We ask which of 12 lead-doped crystals that contain selenium has a change in volume per atom of 0.22 %, within 0.05 %. We compute the change in volume per atom for one candidate at a time with PBE+D3(BJ) in VASP.

Previous calculations provide the distance to the site's neighbours for all candidates. The table below collects them.

| candidate | crystal structure | defect | mean distance to neighbours (Å) |
|---|---|---|---|
| BiSb3Te4Se2 | Cm | Pb-doped, cell of 30 atoms | 3.16 |
| Al2SeS | R3m | Pb-doped, cell of 28 atoms | 2.74 |
| BiSb3Te3Se3 | P1 | Pb-doped, cell of 30 atoms | 3.14 |
| Bi4Se3 | R-3m | Pb-doped, cell of 28 atoms | 3.05 |
| Ga3InTeSe3 | P3m1 | Pb-doped, cell of 32 atoms | 2.89 |
| Bi3Se4 | R-3m | Pb-doped, cell of 28 atoms | 3.04 |
| Al4Se3S | P3m1 | Pb-doped, +3% biaxial strain in the (0001) plane, cell of 32 atoms | 2.76 |
| Ga3InSe4 | P3m1 | Pb-doped, cell of 32 atoms | 2.78 |
| BiSbSe3 | R3m | Pb-doped, cell of 35 atoms | 3.03 |
| In6Te3Se2S | P3m1 | Pb-doped, cell of 48 atoms | 2.89 |
| BiSb3Te2Se4 | Pm | Pb-doped, cell of 30 atoms | 2.94 |
| GaInSe2 | P-3m1 | Pb-doped, cell of 32 atoms | 2.79 |

Earlier results for lead-doped crystals that contain selenium show that a larger distance to the site's neighbours mostly goes with a smaller change in volume per atom. This trend guides the choice of candidates. The first candidate is Pb-doped Al2SeS. Its change in volume per atom comes out as 0.56 %. Since the value is above the target, we try Pb-doped GaInSe2, with a larger distance to the site's neighbours of 2.79 Å. This gives 1.10 %. Pb-doped GaInSe2 departs from the expected trend. Its result lies further from the target. Other factors besides the distance to the site's neighbours must matter. Since the value is above the target, we try Pb-doped BiSbSe3, with a larger distance to the site's neighbours of 3.03 Å. This gives 0.34 %. By a linear estimate, the target corresponds to a distance to the site's neighbours of about 3.07 Å. Pb-doped Bi4Se3, at 3.05 Å, is the nearest remaining choice. It yields 0.13 %. The result is too low. We therefore pick a crystal with a smaller distance to the site's neighbours: Pb-doped Bi3Se4, at 3.04 Å. It gives 0.24 %. This lies within the tolerance, so this crystal is the one looked for.